### A target formation energy among crystals of space group P4/nmm

Among 15 crystals of space group P4/nmm, one with a formation energy within 0.100 eV/atom of -2.448 eV/atom is sought. Calculations with PBEsol in Quantum ESPRESSO are run for one candidate at a time. The table below lists the mean nearest-neighbour distance of each candidate, taken from earlier calculations.

```
candidate	mean nearest-neighbour distance (Å)
RuWN	2.2947
TaVO5	1.7385
Na2InH4ClO4	1.4143
NiRu2	2.5499
LaCuSeO	2.4197
ZrCuGe2	2.5892
CdCoAs	2.5037
PdIrGe	2.4161
KPbSb	3.2940
LaAgSO	2.4989
HfRhSiP	2.5391
Sb2PIO	2.5823
SrZnNF	2.2679
KLiTe	3.0512
NaLaMoO5	2.0433
```

Among crystals of space group P4/nmm, a larger mean nearest-neighbour distance has mostly gone with a higher formation energy in earlier results, and the search uses this as a guide.

1. First in line is Sb2PIO, with a formation energy of -0.518 eV/atom.
2. Since the value is above the target, a candidate with a smaller mean nearest-neighbour distance is chosen: TaVO5, at 1.7385 Å. Its result is -2.658 eV/atom.
3. A linear estimate from the last two results gives a mean nearest-neighbour distance of about 1.8213 Å. With 2.0433 Å, NaLaMoO5 is the closest of the remaining crystals, and it yields -2.507 eV/atom.

This crystal is the one that was looked for, found after three runs.